The aim is to identify, among 9 crystals of space group I-4m2 that contain oxygen, one with an effective electron mass of 0.754 mₑ within 0.020 mₑ. The candidates are calculated one after the other with PBEsol in VASP. From earlier calculations, the band gap is known for each of the candidates. The table below gives these values.

| candidate | band gap (eV) |
|---|---|
| Cd5S4O | 0.6 |
| HfTiO4 | 2.3 |
| LiCr4BiO8 | 1.1 |
| HfSi2PbO8 | 1.4 |
| HfSi2GeO8 | 1.6 |
| ZrHf2SiO8 | 4.1 |
| InSi2SbO8 | 1.2 |
| HfSi2SnO8 | 2.9 |
| ScNbSi2O8 | 3.0 |

The selection makes use of the observation, from earlier results for crystals of space group I-4m2 that contain oxygen, that a larger band gap is mostly accompanied by a larger effective electron mass.

1. As the first candidate, InSi2SbO8 is taken. Its effective electron mass comes out as 0.290 mₑ.
2. A crystal with a larger band gap is needed because the last value is too low. The choice falls on HfSi2GeO8 (band gap 1.6 eV), which gives 0.379 mₑ.
3. A linear estimate from the last two results puts the target at a band gap of about 3.3 eV. The closest remaining candidate is ScNbSi2O8 (3.0 eV), for which 1.880 mₑ is obtained.
4. A straight line through the last two results places the target at a band gap of about 1.9 eV. Of the candidates left, HfTiO4 comes nearest, with 2.3 eV, and it gives 0.761 mₑ.

With this, the crystal that was sought has been found.